The biaxial strain in the (001) plane that gives Fe2Pd3Pt3 (P4mm) a chosen density

The density of Fe2Pd3Pt3 (P4mm) should come to 14.335 g/cm³, within 0.010 g/cm³. The biaxial strain in the (001) plane that achieves this is sought with PBE in VASP. The available settings are -2.25, -1.5, -0.75 and 0 %, and nothing in between can be run.

A first calculation at 0 % returns 14.251 g/cm³. Current value: too low. It is known that stretching a crystal usually lowers its density. Accordingly, −0.75 % comes next and gives 14.332 g/cm³. That is within the tolerance of the target, so the search ends.